For Si3Ge3N8 (Pm), I searched for the strain along [100] under uniaxial stress that sets its band gap to 3.116 eV, within 0.004 eV, using PBE in CP2K 2026.2. I could only run the calculations at -1.5, 0, +1.5 and +3 %, so the answer has to come from those settings.

My first run, at 0 %, gives 3.103 eV.

Since the value is too low and one run cannot show the direction, I added a run at +1.5 %. It gives 3.046 eV.

Since that went the wrong way, I switched to -1.5 % on the other side, which gives 3.114 eV.

This is within the tolerance, so the search is over.